For TiGe2O6 (C222), the goal is a minimum direct gap of 7.111 eV within 0.020 eV, and GLLB-SC calculations in GPAW are used to find the pressure that achieves it. All structures had previously been relaxed with PBEsol, a different method from the one used for the properties. Because the runs could be performed only at 0, 2.5, 5 and 7.5 GPa, the search for the wanted value is restricted to these settings.

The search opens with a run at 0 GPa, which gives 6.870 eV. With the first run at a limit of the range and its value too low, the search could move in one direction only. It turned next to 2.5 GPa, and the result was 7.114 eV. That is close enough to the target of 7.111 eV, and the search is complete after two runs.